Finding a target shear modulus within crystals that contain tin

One candidate at a time, SevenNet-l3i5 calculations in SevenNet 0.13.0 give the shear modulus of 12 crystals that contain tin until one reaches 53 GPa, within 3 GPa.

Candidates and their formation energy, from earlier calculations:

| candidate | structure | formation energy (eV/atom) |
|---|---|---|
| Cu2HgSnTe4 | Ama2 | -0.156 |
| Ba4TiNbSn2O12 | I4/mmm | -2.568 |
| HfSi2SnO8 | I-4m2 | -2.622 |
| Ge3SnTe2S2 | Pm | -0.192 |
| Si3Sn2C | P321 | 0.300 |
| MgAg2SnS4 | Ama2 | -0.541 |
| Sn2CO | R-3m | 0.274 |
| Mg2SnPBr3 | P4/mmm | -0.905 |
| Y6SnPb | P4/mmm | -0.354 |
| HfSnO3 | Pnma | -2.511 |
| Ni2AuSn | Ama2 | -0.060 |
| Mg2SnPCl3 | P4/mmm | -1.111 |

Earlier results for crystals that contain tin show that a higher formation energy mostly goes with a lower shear modulus. This guides the choice.

1. Y6SnPb comes first, with a shear modulus of 13 GPa.
2. The last result is below the target, so the search moves to a lower formation energy. HfSnO3, with -2.511 eV/atom, gives 63 GPa.
3. Too high. A crystal with a higher formation energy comes next: Mg2SnPCl3, at -1.111 eV/atom. It gives 26 GPa.

In total, three runs were made. Following the rule that guided the search, the results point to a formation energy between -2.511 eV/atom and -1.111 eV/atom. No untried candidate has a formation energy there. The closest one was HfSnO3, at 63 GPa. This ends the search without a match.